Calculations with PBEsol, done in the unnamed plane-wave code, are used to find the share of Pt replaced by Cu at which the maximum zone-centre vibration frequency of Cd2Pt (antifluorite) comes to 184.4 cm⁻¹, within a tolerance of 1.0 cm⁻¹. For reference, the available settings are 0, 25, 50, 75 and 100 %, and no others.

The search starts at 25 %, with a result of 167.5 cm⁻¹.

Since the result is too low and the direction is not yet known, the next run is at 0 %. It yields 160.1 cm⁻¹.

From the last two runs, a linear estimate gives roughly 82 %. The next run is at 75 %, the nearest available setting, with a result of 176.7 cm⁻¹.

Since the change was in the right direction but too small, we continue to 100 %, which yields 183.8 cm⁻¹.

This falls within the tolerance, so the search is complete.